Screening crystals of space group Cmmm for a prescribed transverse speed of sound

This search goes through 14 crystals of space group Cmmm to find a transverse speed of sound of 4.31 km/s within 0.09 km/s. The calculations use PBEsol in VASP, one candidate at a time.

Previous calculations give the mean nearest-neighbour distance of all candidates. They are shown in the following table.

\begin{tabular}{lr}
\hline
candidate & mean nearest-neighbour distance (Å) \\
\hline
Mg3PbSe2S2 & 2.68 \\
MgAl3 & 2.91 \\
TaMo3 & 2.70 \\
ScSbO4 & 2.00 \\
Sc3GaN4 & 2.18 \\
Y3AlN4 & 2.30 \\
HfTi2CrN4 & 2.10 \\
Ti2AlGa & 2.77 \\
ZrGeO4 & 1.94 \\
Sn4TeSe3 & 2.98 \\
TiMo3 & 2.69 \\
NbW & 2.77 \\
Y3TiN4 & 2.28 \\
TiRu2 & 2.63 \\
\hline
\end{tabular}

We rely on a trend found in earlier results for crystals of space group Cmmm. A larger mean nearest-neighbour distance there mostly comes with a lower transverse speed of sound. This trend informs which candidate to try. The search starts with HfTi2CrN4, which gives 4.74 km/s. The result is above the target. A larger mean nearest-neighbour distance is chosen next: Y3TiN4, with 2.28 Å, which gives 4.86 km/s. Y3TiN4 does not follow the rule of thumb, as its result moved away from the target. Other factors besides the mean nearest-neighbour distance play a role. Since the value is too high, TiRu2 is taken next for its larger mean nearest-neighbour distance of 2.63 Å. The result is 2.75 km/s. From a straight line through the last two results, the target lies at a mean nearest-neighbour distance of about 2.37 Å. The next candidate is Y3AlN4, with 2.30 Å. Its result is 4.31 km/s. This crystal meets the target within the tolerance. The search is complete.